Among 16 crystals of space group P-6m2, a crystal is sought whose mean nearest-neighbour distance equals 2.3986 Å to within 0.0300 Å. Candidates are calculated one after the other with PBEsol in VASP. Prior to the search, the mean atomic mass of each candidate is known. These values are given below.

```
candidate  mean atomic mass (u)
YHSe                       56.3
ScTi6Ta                    64.1
Zn3Pd                      75.6
W5MoN6                     91.6
CuRu5                      94.8
V5W2N7                     51.5
Ba2TlPCl2                  96.8
MgZnGeSb2                  81.2
Cu2SnSb                    91.9
TiPbN2                     70.8
V2SeS                      53.2
NbIr6Mo                   167.8
LiNbO2                     33.0
TaNb3N4                    64.5
MgCuO2                     30.0
MnCN2                      23.7
```

In earlier results for crystals of space group P-6m2, the mean atomic mass and the mean nearest-neighbour distance mostly rise together: a higher mean atomic mass goes with a larger mean nearest-neighbour distance. This is used to select candidates.

The search begins with ScTi6Ta, which gives 2.8643 Å. With the value too high, MnCN2 is chosen next for its lower mean atomic mass of 23.7 u. Its result is 1.4771 Å. A straight line through the last two results puts the target at a mean atomic mass of about 50.5 u. Of those left, V5W2N7 comes nearest (51.5 u), and it gives 2.0765 Å. The result lies below the target. Moving to a higher mean atomic mass, the next candidate is YHSe, at 56.3 u, and it gives 2.4326 Å. As the value exceeds the target, the next candidate is chosen with a lower mean atomic mass. This is V2SeS (53.2 u), which yields 2.3868 Å. Having reached the target after five runs, the search ends with this crystal.